I go through 12 arsenic-doped crystals one by one, calculating the substitution energy with PET-OMat-S in UPET, until one is within 0.1 eV of 2.9 eV. Earlier calculations give the following change in volume per atom for the candidates:

| candidate | crystal structure | defect | change in volume (%) |
|---|---|---|---|
| BaLaAuSi3 | Amm2 | As-doped, cell of 24 atoms | 0.7 |
| Si6Ge5C | P3m1 | As-doped, cell of 36 atoms | 0.1 |
| HfS2 | I4_1/amd | As-doped, cell of 24 atoms | 0.6 |
| Si9Ge5 | R3m | As-doped, cell of 42 atoms | 0.1 |
| LiPSe2 | Cc | As-doped, +2.4% biaxial strain in the (100) plane, cell of 32 atoms | 0.0 |
| LiPF6 | R-3 | As-doped, +3% biaxial strain in the (0001) plane, cell of 32 atoms | 1.3 |
| BeCd3S4 | P-43m | As-doped, cell of 32 atoms | 1.3 |
| AlGa2In2P5 | I-4m2 | As-doped, cell of 50 atoms | 0.5 |
| NbPt2Si3 | Pmc2_1 | As-doped, cell of 24 atoms | 0.9 |
| Si9GeC4 | Cm | As-doped, cell of 28 atoms | 0.9 |
| Si14GeSn | P-42m | As-doped, cell of 32 atoms | 0.4 |
| Si5Sn | P3m1 | As-doped, cell of 24 atoms | -2.0 |

I go by a trend from earlier results for arsenic-doped crystals: the ones with a larger change in volume per atom mostly also have a higher substitution energy.

1. For As-doped LiPSe2, the first candidate, the substitution energy is 0.9 eV.
2. Since the value is too low, I pick As-doped LiPF6, whose change in volume per atom is larger at 1.3 %. Result: 2.8 eV.

Done. As-doped LiPF6 reaches 2.8 eV, close enough to 2.9 eV, after two runs.